Which pressure gives TaNbO4 (Cmmm) a mean nearest-neighbour distance of 2.005 Å, within 0.002 Å? We answer this with PBE calculations in VASP. Runs are available at 0, 4, 8 and 12 GPa and at no other setting, so the answer must be one of these.

We begin at 0 GPa, which gives 2.029 Å.

So far the result is too high. We know that pressure usually brings the atoms closer together. This points us to 8 GPa, and the run there gives 2.004 Å.

This result meets the target within the tolerance, and the search ends.

Interpolating between the runs, we would reach exactly 2.005 Å at about 7.68 GPa.